We ask at which biaxial strain in the (001) plane the in-plane stress of B6PN5 (Cm) reaches -9.61 GPa, within 2.00 GPa, and answer with PBE calculations in VASP. Runs are available at -2.4, -1.2, +1.2 and +2.4 % and at no other setting, so the answer must be one of these.

We begin at -2.4 %, which gives -19.47 GPa.

The last value is too low, and more stretching needs more tensile stress. So we step to +1.2 %, where the calculation returns 8.44 GPa.

A linear estimate from the last two runs points to about -1.1 %. We run at -1.2 %, the closest setting we have, and get -9.29 GPa.

With this value inside the tolerance, the search is complete after three runs.